Searching selenium-doped crystals for a target gap between filled and empty levels

The runs below search 8 selenium-doped crystals for one with a gap between filled and empty levels of 1.598 eV, within 0.100 eV. Candidates are taken in turn, and each is calculated with r2SCAN in the unnamed plane-wave code. The table below shows the distance to the site's neighbours of every candidate, as known from earlier calculations.

| candidate | crystal structure | defect | mean distance to neighbours (Å) |
|---|---|---|---|
| AlIn5N6 | P3m1 | Se-doped, cell of 36 atoms | 2.5877 |
| GaAlN2 | P3m1 | Se-doped, cell of 48 atoms | 2.3082 |
| AlInBiP | Pm | Se-doped, cell of 32 atoms | 2.7137 |
| CaSiO3 | cubic perovskite | Se-doped, cell of 40 atoms | 2.1758 |
| CdCu2SiS4 | Pmn2_1 | Se-doped, cell of 32 atoms | 2.4453 |
| Nb2W2MoS10 | – | Se-doped, sheet, cell of 30 atoms | 2.5742 |
| MgO2 | Pa-3 | Se-doped, cell of 48 atoms | 1.8110 |
| LiNbO2 | P6_3/mmc | Se-doped, cell of 32 atoms | 2.3921 |

In earlier results for selenium-doped crystals, a smaller gap between filled and empty levels mostly appears together with a larger distance to the site's neighbours, and the search used this relation to decide which candidates to calculate.

1. The first candidate is Se-doped AlInBiP, which gives 0.000 eV.
2. To bring the value up, the search turns to Se-doped LiNbO2, which has a smaller distance to the site's neighbours of 2.3921 Å. Its result is 1.651 eV.

That result matches the target of 1.598 eV, so this crystal is the one that was sought.